TiMoS4 (P-6m2): the strain along [1-100] under uniaxial stress required for a specified volume per atom

Calculations with rev-vdW-DF2 in VASP were used to establish the strain along [1-100] under uniaxial stress at which TiMoS4 (P-6m2) attained a volume per atom of 18.234 Å³, with a tolerance of 0.008 Å³. The grid of settings comprised -1.5, -1, -0.5 and 0 % only.

The search began at -0.5 %, where the value was 18.289 Å³. The run so far had given a value that was too high. The next setting, -1 %, was taken on the side indicated because stretching a crystal usually gives it more volume. It yielded 18.236 Å³. The result met the target of 18.234 Å³ within the tolerance, so no further runs were made.